This search looks among 12 crystals of space group R-3 that contain oxygen for one with a density of 4.162 g/cm³, within 0.200 g/cm³. Candidates are calculated one by one with PET-OMat-S in UPET.

The following table lists the candidates with their mean atomic mass, known beforehand.

```
candidate     mean atomic mass (u)
W3MoO12                      52.47
RbAlC2O6                     23.25
Li8WO6                       22.36
AlRuBi2O6                    64.20
Ba2CuB6O12                   28.34
Ba2Zr2Hf3O12                 62.35
Li8PbO6                      23.91
HfZnO3                       58.37
HfNiO3                       57.04
CrNiC2O6                     23.07
TiFeBi2O6                    61.77
CaCdC2O6                     27.25
```

For crystals of space group R-3 that contain oxygen, earlier results link the mean atomic mass and the density. A higher mean atomic mass mostly means a higher density. The choice of candidates follows this rule.

The first candidate is CrNiC2O6. Its density comes out at 3.885 g/cm³. This is under the target. Next is Li8PbO6, with a higher mean atomic mass of 23.91 u. The result is 4.170 g/cm³. This is the crystal we were looking for. No more candidates are needed.